For ZrSiC2 (P6_3mc), the thickness of a film with (10-10) faces giving a surface energy of 1.332 J/m² within 0.020 J/m² is located by calculations with r2SCAN in GPAW. Runs can be performed at 5.7, 8.5, 11.4 and 14.2 Å, and at no other setting.

At 11.4 Å, the first run yields 1.182 J/m². Too low so far. The direction cannot be inferred from a single run, so the next run is at 8.5 Å, with a result of 1.319 J/m². The result agrees with the target of 1.332 J/m² within the tolerance, so no further runs were made.